The task is to find, among 8 crystals of space group Fmm2, a crystal with a formation energy of -1.00 eV/atom, within 0.01 eV/atom. Each candidate is calculated in turn with PBE in GPAW 26.7.0. The table below lists the volume per atom for every candidate, taken from earlier calculations.

| candidate | volume per atom (Å³) |
|---|---|
| WSiGe | 14.56 |
| K2ReI3Cl3 | 35.83 |
| K2SnI3Br3 | 40.52 |
| Cs2Ag2I3Cl3 | 37.69 |
| Cs2SnI3Br3 | 44.43 |
| K2Au2I3Cl3 | 38.02 |
| Rb2SnI3Br3 | 42.08 |
| Na2SnI3Br3 | 46.16 |

In earlier results for crystals of space group Fmm2, volume per atom and formation energy mostly move in opposite directions: a larger volume per atom tends to mean a lower formation energy.

We start with K2SnI3Br3, whose formation energy comes out as -1.12 eV/atom. The value falls short, so we look for a smaller volume per atom. Cs2Ag2I3Cl3 has 37.69 Å³ and gives -1.00 eV/atom. That matches the target of -1.00 eV/atom, so this is the crystal we were looking for, found after two runs.